This search looks for a crystal among 9 crystals that contain hafnium whose band gap comes to 3.5 eV, to within 0.1 eV. Each is calculated in turn with optB88-vdW in SIESTA. Geometry came from a prior PBE+D3(BJ) relaxation. Available beforehand: mean atomic mass for every candidate.

```json
[
  {"candidate": "HfPtSe4", "structure": "P-3m1", "mean atomic mass (u)": 114.9},
  {"candidate": "ZrHfCl8", "structure": "P-1", "mean atomic mass (u)": 55.3},
  {"candidate": "HfSn4Se2S8", "structure": "P3m1", "mean atomic mass (u)": 71.2},
  {"candidate": "HfSnSe4", "structure": "P-3m1", "mean atomic mass (u)": 102.2},
  {"candidate": "HfSn3Se8", "structure": "P-3m1", "mean atomic mass (u)": 97.2},
  {"candidate": "HfSnSe2S2", "structure": "P3m1", "mean atomic mass (u)": 86.5},
  {"candidate": "Hf2TaSe2S4", "structure": "P-3m1", "mean atomic mass (u)": 91.6},
  {"candidate": "Hf5Se3S7", "structure": "P3m1", "mean atomic mass (u)": 90.3},
  {"candidate": "ZrHfVTe6", "structure": "P3m1", "mean atomic mass (u)": 120.7}
]
```

Earlier results for crystals that contain hafnium show that a higher mean atomic mass mostly comes with a smaller band gap. This guides the choice of candidate.

Run 1, HfSnSe2S2: 0.6 eV. The result is below target, so ZrHfCl8, with a lower mean atomic mass of 55.3 u, is next. It gives 3.5 eV. That matches the target of 3.5 eV, so this crystal is the answer. Search closed after two runs.